The aim is to find which of 12 crystals that contain lithium has a density of 4.8 g/cm³, within 0.2 g/cm³. The density is calculated with PBEsol in VASP 6.6.1, one candidate at a time.

The candidates, with their known mean atomic mass:

| candidate | structure | mean atomic mass (u) |
|---|---|---|
| Na2Li2SeO | R-3m | 25.81 |
| LiAg3I4 | P-43m | 104.77 |
| LiLa3Ag4 | Im-3m | 106.89 |
| Cs2LiBiCl6 | P4/mmm | 69.44 |
| Li2ZrMoO6 | R3 | 29.70 |
| LiGa2CuTe4 | I-4 | 90.04 |
| LiSc2Pt | Heusler | 72.98 |
| LiCu3O2 | R-3m | 38.26 |
| Li2TeO4 | Cmcm | 29.35 |
| LiNb2AgO6 | R3 | 39.66 |
| Na2LiScF6 | Fm-3m | 21.19 |
| Li2SiPb | P6_3/mmc | 62.29 |

In crystals that contain lithium, earlier results link a higher mean atomic mass mostly to a higher density. This trend guides which candidate comes next. The first candidate is LiAg3I4, with a density of 5.3 g/cm³. The value is above the target. A candidate with a lower mean atomic mass, LiGa2CuTe4 at 90.04 u, gives 5.4 g/cm³. The result for LiGa2CuTe4 runs against the rule of thumb and away from the target, showing that more than the mean atomic mass counts. The search goes on. To lower the result, LiSc2Pt is chosen for its lower mean atomic mass of 72.98 u. It gives 7.0 g/cm³. With LiSc2Pt, the result moved away from the target despite its mean atomic mass. The mean atomic mass is thus only a partial guide, and the search proceeds. To lower the result, Li2TeO4 is chosen for its lower mean atomic mass of 29.35 u. It gives 4.1 g/cm³. By a straight line through the two latest results, the target lies near a mean atomic mass of 39.88 u. LiNb2AgO6, at 39.66 u, is nearest and gives 5.8 g/cm³. A straight line through the last two results puts the target at a mean atomic mass of about 33.60 u. Of those left, Li2ZrMoO6 comes nearest (29.70 u) and gives 4.6 g/cm³. This lies within tolerance, so this crystal is the one sought.